**Tuning the density of states near the Fermi level of Mn6ZnAgN2 (P4/mmm) by strain along [110] under uniaxial stress**

We searched for the strain along [110] under uniaxial stress that brings the density of states near the Fermi level of Mn6ZnAgN2 (P4/mmm) to 0.809 states/eV per atom within 0.006 states/eV per atom, calculating each setting with RPBE in SIESTA 5.4.2. The crystal structures had been relaxed beforehand with LDA. The available runs are restricted to 0, +1, +2 and +3 %, and intermediate settings were not computed.

The search began at +1 %, where the value is 0.768 states/eV per atom. This is too low, and since one run does not show which way to go, we made a second run at 0 %, which gives 0.747 states/eV per atom. A straight line through the last two runs reaches the target at about +3.0 %. The nearest available setting is +3 %, which gives 0.876 states/eV per atom. Since the results at +1 % and +3 % bracket the target, the next run was at +2 %, in between. It gives 0.809 states/eV per atom. The result falls within the tolerance, so no further runs are needed. In total the search took four runs.